### Which of the crystals that contain niobium reaches the wanted effective electron mass

The aim is to find, among 9 crystals that contain niobium, a crystal whose effective electron mass is 1.002 mₑ to within 0.030 mₑ. The effective electron mass was computed with LDA in the unnamed code, one candidate at a time. The following table lists the minimum direct gap of each candidate, taken from earlier calculations.

| candidate | structure | minimum direct gap (eV) |
|---|---|---|
| LaYNb2O8 | C2 | 3.7 |
| KLiTaNbO6 | R3 | 2.8 |
| TaNbO5 | Pmc2_1 | 2.7 |
| NaTaNbCuO6 | R3 | 0.9 |
| LaLuNb2O8 | C2 | 3.7 |
| KNaTaNbO6 | R3 | 2.3 |
| RbLiTaNbO6 | R3m | 2.4 |
| NbAlSiGeO8 | I-4m2 | 3.9 |
| ScNbSiGeO8 | I-4m2 | 3.5 |

Earlier results for crystals that contain niobium show that those with a larger minimum direct gap mostly have a larger effective electron mass. We use this to guide the choice of candidates.

Starting with NbAlSiGeO8, we obtain an effective electron mass of 1.543 mₑ. This is above the target, so we turned to KLiTaNbO6, whose minimum direct gap of 2.8 eV is smaller. Its result is 1.272 mₑ. The value lies above the target. A crystal with a smaller minimum direct gap is therefore next: KNaTaNbO6, whose minimum direct gap is 2.3 eV. It gives 0.548 mₑ. A linear estimate from the last two results places the target near a minimum direct gap of 2.6 eV. The closest remaining candidate is TaNbO5, at 2.7 eV, which gives 0.687 mₑ. After four runs, the search was stopped without a match. Read together with the selection rule, the computed values point to a minimum direct gap between 2.7 eV and 2.8 eV, but none of the remaining candidates lies in that range. Of all results, that of KLiTaNbO6 came closest, at 1.272 mₑ.